So, for Mn2FeNi9 (Cmmm), we're looking for the biaxial strain in the (001) plane where the volume per atom comes out at 11.11 Å³, within 0.02 Å³. Each run is a MACE-MPA-0 calculation in MACE 0.3.16. Our options for the calculation are -2, -1, 0, +1 and +2 %. Any answer has to be one of these.

We start at 0 % and get 11.34 Å³.

We are too high at this point. The physics helps here: stretching a crystal usually gives it more volume. So we move to -2 %, and that gives 11.11 Å³. Here the result is inside the tolerance, and the search is done after two runs.